Among 11 crystals that contain carbon, we look for one with a density of 8.4 g/cm³, to within 0.3 g/cm³. Calculations use PBE in CP2K, one candidate per run.

For each candidate, the mean atomic mass is known in advance:

```
candidate  structure  mean atomic mass (u)
TaRuCN           R3m                  77.0
Hf2TiCN2      I4/mmm                  74.1
Ti2CN           C2/m                  30.4
Hf5PCN3           Cm                  97.7
TaGeSnC         Pmm2                  96.1
CsKPtC2         P3m1                  78.2
Ti2NbCN2        I4mm                  38.1
Si2GeC            Cm                  35.2
TaV3C4         Pm-3m                  47.7
SiGeSn3C3        R3m                  61.6
Li2PtC2        P-3m1                  46.6
```

For crystals that contain carbon, earlier results show that the density is mostly higher where the mean atomic mass is higher. We let this guide the search.

We start with TaRuCN. Its density comes out as 11.7 g/cm³. The value is above the target. A lower mean atomic mass is therefore sought, and TaV3C4 (47.7 u) is calculated next, giving 8.2 g/cm³. The value is within the tolerance, so the search ends with this crystal after two runs.